Calculations with PBEsol in VASP 6.6.1 are used to determine the biaxial strain in the (0001) plane at which the maximum atomic spin moment of BiFeO3 (R3c) equals 2.83 μB, within a tolerance of 0.01 μB. Calculations can be carried out only at the following settings: 0, +0.5, +1 and +1.5 %.

A first calculation is made at 0 %. The result is 2.79 μB. An extreme setting was tried first. Its result falls short of the target, which leaves settings on one side only. Next: +1 %, with 2.86 μB. A linear estimate from the last two runs places the target near +0.57 %. We therefore run at +0.5 %, the closest setting available, and obtain 2.83 μB. Since this is within the tolerance, the search is complete.